# Tuning the strain normal to the plane of MoAs (Pnma) by biaxial strain in the (001) plane

Calculations with PBEsol in the unnamed plane-wave code are used to determine the biaxial strain in the (001) plane at which MoAs (Pnma) has a strain normal to the plane of -0.816 %, within 0.200 %. Runs can be carried out at -2, -1, +1 and +2 %, and at no other settings.

A first calculation is made at -2 % and gives 1.846 %. Given that a crystal that is stretched in a plane usually gets thinner across it, and that the present value is too high, the setting -1 % follows. Its result is 0.908 %.

A linear estimate based on the last two results gives about +0.8 %. At +1 %, the nearest available setting, the value is -0.882 %. This lies within the tolerance, and the search ends.